Runs with PET-OMat-S+D3(BJ) in UPET determine at which strain along [1-100] under uniaxial stress the uniaxial stress of InSbTe2Se (R3m) equals 0.34 GPa, within 0.06 GPa. Our setup supports runs at -1.5, -0.75, +0.75 and +1.5 % only.

Starting at +1.5 %, the calculation gives 0.66 GPa.

The value so far is too high. Since more stretching needs more tensile stress, the search moves to +0.75 %, which gives 0.32 GPa.

This value falls within the tolerance, and the search concludes.

Interpolated between the runs, exactly 0.34 GPa lies at roughly +0.794 %.